The aim is to set the strain along [0001] under uniaxial stress so that Mg6ZnS7 (R-3m) reaches a mean nearest-neighbour distance of 2.5951 Å, to within 0.0007 Å. Calculations with MACE-MPA-0 in MACE 0.3.16 are used for this. Only a fixed set of settings is allowed: -1.5, -0.75, 0, +0.75 and +1.5 %.

Run one, at 0 %, returns 2.5930 Å. The result so far is too low. Physics gives a guide here: stretching a crystal usually moves its atoms apart. Following it, we choose +1.5 % and obtain 2.6001 Å. A straight line through the last two runs reaches the target at about +0.44 %. The nearest setting available is +0.75 %. It gives 2.5964 Å. The search ends without a match. Results for the neighbouring settings 0 % and +0.75 % bracket 2.5951 Å, but neither is close enough. We keep +0.75 %, which gives 2.5964 Å. A straight line between them meets the target near +0.46 %.